**Finding the strain along [1-100] under uniaxial stress that gives MoP (WC type) a wanted Fermi velocity**

For MoP (WC type) I look for the strain along [1-100] under uniaxial stress that brings the Fermi velocity to 6.20 ×10⁵ m/s within 0.01 ×10⁵ m/s. The runs are PBEsol calculations done in the unnamed plane-wave code. The available settings are limited to -1.5, -0.75, 0, +0.75 and +1.5 %. No other settings can be run.

The run at 0 % comes first and gives 6.29 ×10⁵ m/s. That is too high, and one run does not show which way to go, so I make a second run at +0.75 %. It gives 6.21 ×10⁵ m/s. This meets the target of 6.20 ×10⁵ m/s within the tolerance, so no further run is needed.